The aim here is to find the biaxial strain in the (001) plane at which the mean nearest-neighbour distance of Sn (diamond) comes to 2.8007 Å, within 0.0010 Å. Each step is a PBEsol calculation run in Quantum ESPRESSO. Since calculations could be done at -3, -2, -1 and 0 % only, the question must be answered among these values.

The search opens with a run at -1 %, which gives 2.8176 Å.

Because stretching a crystal usually moves its atoms apart and the current value is too high, the search moves to -3 %. The result there is 2.8008 Å. The run at -3 % gives 2.8008 Å and so meets the target. In total we needed two runs.